**Identifying a crystal with a chosen band gap among crystals that contain lead**

We search 10 crystals that contain lead for one with a band gap of 1.770 eV to within 0.090 eV, computing each candidate in turn with GFN1-xTB in tblite. Previous calculations provide the following values of mean nearest-neighbour distance for the candidates:

| candidate | mean nearest-neighbour distance (Å) |
|---|---|
| SiGe3PbC5 (R3m) | 1.9850 |
| Si9Ge2PbC12 (P3m1) | 1.9453 |
| Si3Ge3PbC (R3m) | 2.2285 |
| Si3GePbC5 (R3m) | 1.9501 |
| Si12SnPbC2 (R3m) | 2.2071 |
| Si4GePbN8 (I-4) | 1.7899 |
| Si3Ge2PbC2 (Cmm2) | 2.1417 |
| Si4PbC5 (I-4m2) | 1.9637 |
| Si6Ge2PbC5 (R3m) | 2.0434 |
| Ge15Pb (P3m1) | 2.5210 |

For crystals that contain lead, a smaller band gap has mostly been found together with a larger mean nearest-neighbour distance, and the selection relies on this.

The search begins with Si3Ge2PbC2. Its calculated band gap is 0.000 eV. To raise the result, the search moves to a smaller mean nearest-neighbour distance with Si4GePbN8 (1.7899 Å), which gives 2.216 eV. The last two results, joined by a straight line, point to a mean nearest-neighbour distance of roughly 1.8607 Å. Si9Ge2PbC12, with 1.9453 Å, is nearest among those left and returns 2.132 eV. The value is too high. Next comes SiGe3PbC5, with a larger mean nearest-neighbour distance of 1.9850 Å, giving 2.087 eV. This is too high, so a crystal with a larger mean nearest-neighbour distance follows: Si6Ge2PbC5, with 2.0434 Å. It gives 0.000 eV. No remaining candidate has a mean nearest-neighbour distance in the expected range of 1.9850 Å to 2.0434 Å, a range that follows from the results and the search rule together. The search therefore stops after five runs. The closest result is 2.087 eV, for SiGe3PbC5.